# Finding a wanted bulk modulus among crystals of three elements

Which of 14 crystals of three elements has a bulk modulus of 46.85 GPa, to within 7.00 GPa? We calculate the bulk modulus one candidate at a time with RPBE in VASP. Earlier calculations give the mean nearest-neighbour distance for every candidate, as listed here.

```
candidate  structure  mean nearest-neighbour distance (Å)
TiSnO4          Cmmm                                 2.02
Al3NiN         Pm-3m                                 2.13
Al4AsP3        P-43m                                 2.42
ScAlN2        P4/mmm                                 2.18
Al2RhIr       P4/mmm                                 2.62
Ga3InAs4       P-43m                                 2.55
Sc3AlN4        Pm-3m                                 2.23
NaLaO2      I4_1/amd                                 2.47
ScAl3N4        Pm-3m                                 2.12
Ga3BAs4        P-43m                                 2.31
Zn2TeSe         P3m1                                 2.57
Ti4C3N         Pm-3m                                 2.17
Al3As2P        I-4m2                                 2.46
WPN             P3m1                                 1.85
```

Earlier results for crystals of three elements show that those with a larger mean nearest-neighbour distance mostly have a lower bulk modulus. This guides the choice of candidates.

First we calculate Al4AsP3 and obtain 75.06 GPa. Too high, so we pick a larger mean nearest-neighbour distance. For NaLaO2, with 2.47 Å, we get 77.88 GPa. With NaLaO2, we moved away from the target, which the rule of thumb did not predict. The mean nearest-neighbour distance alone does not decide the outcome. The search continues. We need a lower value, so we choose Zn2TeSe with its larger mean nearest-neighbour distance of 2.57 Å. It gives 42.76 GPa. This crystal is the one we were looking for.